Among 13 crystals that contain indium, a crystal is sought with a band gap of 2.49 eV, within a tolerance of 0.05 eV. The band gap of each candidate is calculated in turn with r2SCAN+D3(BJ), using VASP 6.6.1. These calculations start from structures that had already been relaxed with PBEsol.

The table below gives the mean atomic mass of every candidate, which is known in advance.

```
candidate,mean atomic mass (u)
Al2In3As4P (Cm),72.91
BaAl2In2 (Imm2),84.19
Al3InSb2As2 (Fmm2),73.64
AlGa2InO6 (Cm),37.72
InAlSb2 (Pmc2_1),96.33
GaIn2N3 (Cmcm),56.90
Al2In2Bi2AsP (Cmm2),100.93
InSb2P3 (P-6m2),75.21
InN (zinc blende),64.41
In2SbAs (F-43m),106.58
GaInN2 (P-4m2),53.14
InHgH2O2 (C2),58.24
GaInCdO4 (R3m),51.56
```

Among crystals that contain indium, a higher mean atomic mass has in earlier results mostly gone together with a smaller band gap. The search draws on this tendency. The search begins with InSb2P3, whose band gap is calculated to be 0.00 eV. The result lies below the target. A candidate with a lower mean atomic mass is therefore selected, namely AlGa2InO6, at 37.72 u, and its calculation yields 2.47 eV. This identifies the crystal sought, and the search concludes after two runs.